Candidates among crystals of space group Cm for a specified band gap

This brief looks among 12 crystals of space group Cm for one with a band gap of 2.200 eV, with a tolerance of 0.100 eV. Runs use PBE0 in VASP, one candidate at a time. I used structures that had already been relaxed with PBEsol. Each candidate's mean atomic mass is known in advance. The table gives it.

```
candidate,mean atomic mass (u)
In7SbAs2P4,86
MgZn2CdS4,49
HfSeS,97
AlGaIn2As2P2,67
MgZnO2,30
AlGa4InAs6,73
BaSr3Sn2O8,55
MgZn3Cd2O6,45
Al7SbAs2P4,42
MgZnCd2S4,55
Sc2SiGeO7,28
Ga7SbAs2P4,63
```

I rely on a trend from earlier results for crystals of space group Cm: those whose mean atomic mass is higher mostly have a band gap that is smaller.

The first candidate is In7SbAs2P4, and its band gap comes out as 1.282 eV. Too low. I pick AlGa4InAs6, with a lower mean atomic mass of 73 u, and get 2.038 eV. From a straight line through the two latest results, the target lies near a mean atomic mass of 70 u. AlGaIn2As2P2, with 67 u, is closest and gives 2.170 eV. That puts it within the tolerance of the target, so this is the crystal sought, found after three runs.